Target: a minimum direct gap of 1.44 eV, within 0.20 eV, among 13 crystals that contain oxygen. Candidates are calculated sequentially with PBE+D3 in CP2K 2026.2.

For reference, the table below lists the mean nearest-neighbour distance of every candidate, taken from earlier calculations.

| candidate | structure | mean nearest-neighbour distance (Å) |
|---|---|---|
| Si3As2O9 | P6_3/m | 1.6647 |
| AgBiO2 | P6_3/mmc | 2.1707 |
| Li2Mg2Pb2O5 | P-3m1 | 2.2123 |
| LaAgO2 | P6_3/mmc | 2.1622 |
| Ca5Te4O | I4/mmm | 2.8016 |
| Ba3Mg2CdB3O9F3 | R3 | 1.7764 |
| Bi4PClO4 | C2/m | 2.4284 |
| MgZnSn2O4 | I4mm | 2.0900 |
| BaO | rock salt | 2.7822 |
| LuPO4 | I4_1/amd | 1.6759 |
| Mg4SiSnO8 | F-43m | 1.8906 |
| Si3Sb2O9 | P6_3/m | 1.6948 |
| BaSrAs4O12 | P2/m | 1.9635 |

Earlier results for crystals that contain oxygen show that those with a larger mean nearest-neighbour distance mostly have a smaller minimum direct gap, and this guides the choice of the next candidate.

1. The search starts with Si3As2O9. Its minimum direct gap comes out at 4.92 eV.
2. As the value exceeds the target, a crystal with a larger mean nearest-neighbour distance is chosen next. This is Bi4PClO4, at 2.4284 Å, and the result is 0.26 eV.
3. A linear estimate from the last two results suggests a mean nearest-neighbour distance of roughly 2.2350 Å. The nearest remaining candidate is Li2Mg2Pb2O5, at 2.2123 Å, which yields 0.61 eV.
4. From the last two results, a linear estimate places the target at about 1.6998 Å in mean nearest-neighbour distance. Among those left, Si3Sb2O9 is nearest, with 1.6948 Å, and returns 4.01 eV.
5. Drawing a straight line through the two most recent results points to a mean nearest-neighbour distance near 2.0860 Å. We therefore try MgZnSn2O4 (2.0900 Å) and obtain 1.55 eV.

That matches the target within the tolerance, and the search stops.